Which of these 9 films that contain indium has an ionisation energy of 6.55 eV, within 0.08 eV? We calculate the ionisation energy one candidate at a time with LDA in VASP 6.6.1. From previous calculations we know the band gap for every candidate. Here they are:

| candidate | crystal structure | film | band gap (eV) |
|---|---|---|---|
| AlIn3As4(010) | Cm | 10.5 Å | 0.743 |
| GaIn2AsP2(010) | Imm2 | 6.1 Å | 0.307 |
| InCuPI(11-20) | R3m | 14.5 Å | 0.824 |
| In2Si2O7(110) | C2/m | 15.4 Å | 2.426 |
| Al3In2As3P2(11-20) | R3m | 4.0 Å | 1.764 |
| ScInO3(0001) | R-3 | 18.9 Å | 3.042 |
| In2S3(0001) | R-3c | 8.7 Å | 1.685 |
| Sc2InN3(11-20) | P3m1 | 3.4 Å | 1.427 |
| AlInO3(11-20) | R3c | 10.2 Å | 1.918 |

For films that contain indium, past results suggest that a higher ionisation energy usually comes with a larger band gap. We pick candidates with that in mind.

Starting with Sc2InN3(11-20), we get an ionisation energy of 4.35 eV. The result is below the target, so the next pick has a larger band gap. That is ScInO3(0001), with 3.042 eV, and it gives 6.52 eV. With that, we have found the crystal we wanted, and no further candidates need checking.